**Selection of a crystal by minimum direct gap among crystals of four elements**

Among 12 crystals of four elements, one with a minimum direct gap of 1.4 eV (tolerance 0.1 eV) is sought. Each candidate is calculated in turn at the r2SCAN level in GPAW 26.7.0.

Values of mean nearest-neighbour distance for each candidate, from earlier calculations, are listed below.

```
candidate   structure  mean nearest-neighbour distance (Å)
Hf2GeSnO8          P2                               1.9527
Sr2CaMoO6       Fm-3m                               2.1386
SrTl2PbI6        C2/m                               3.2930
Cu2ZnSnS4      Pmn2_1                               2.3193
Li2ZnSiS4         I-4                               2.2391
BaSrZr2O6        Imm2                               2.2039
ScNbSi2O8       I-4m2                               1.7031
HfGeSO2        P4/mmm                               2.2924
MgCd2Se2S        P3m1                               2.7432
AlIn5As4P2       Pmm2                               2.5347
HfSnSO2        P4/mmm                               2.3203
MgZnCdSe3        P3m1                               2.5222
```

The selection uses a trend from earlier results for crystals of four elements: where the mean nearest-neighbour distance is larger, the minimum direct gap is mostly smaller.

The first candidate is Li2ZnSiS4. Its minimum direct gap comes out as 3.9 eV. Since the value is above the target, MgCd2Se2S is chosen next for its larger mean nearest-neighbour distance of 2.7432 Å. It yields 1.4 eV. The crystal therefore matches the target, and no further candidates are needed.